Workflow record: mean nearest-neighbour distance of HfB2 (P6/mmm) controlled by share of Hf replaced by Al

For HfB2 (P6/mmm), the share of Hf replaced by Al was sought at which the mean nearest-neighbour distance equalled 2.0182 Å to within 0.0060 Å. The runs used PET-OMAD-S in UPET 0.3.1. The set of settings at which runs could be made was restricted to 0, 25, 50, 75 and 100 %.

A first calculation was made at 100 %. The result was 1.9457 Å. A value that was too low came from the first run, which had used the setting at the end of the range. The search therefore continued with 75 % on the only side left, and this run gave 1.9521 Å. The change was in the right direction but too small. A run further on, at 50 %, gave 1.9761 Å.

Following a straight line through the last two points, the target was expected at about 6 %. The next run, at 0 %, gave 2.0367 Å. A linear estimate from the last two runs put the target at about 15 %, so the next run was made at the nearest available setting, 25 %. It gave 2.0080 Å. Between the neighbouring settings 0 % and 25 % the result crossed the target of 2.0182 Å, but neither setting gave a value within the tolerance, so no setting was found. The closest was 25 % at 2.0080 Å. On a straight line between the two results, the target was reached at about 16 %.

The runs are tabulated below in the order in which they were performed.

\begin{tabular}{lr}
\hline
share replaced (\%) & mean nearest-neighbour distance (Å) \\
\hline
100 & 1.9457 \\
75 & 1.9521 \\
50 & 1.9761 \\
0 & 2.0367 \\
25 & 2.0080 \\
\hline
\end{tabular}